We want to find the biaxial strain in the (11-20) plane at which Ge (P6_3/mmc) has a density of 5.01 g/cm³, give or take 0.02 g/cm³. To find it, we run r2SCAN calculations in GPAW. The available settings are limited to 0, +1.5, +3 and +4.5 %.

The first calculation is done at 0 %. It comes out at 5.27 g/cm³. Our current value is too high, and stretching a crystal usually lowers its density. The search therefore moves to +3 %, which gives 5.02 g/cm³. This is close enough to the target, and no further runs are needed.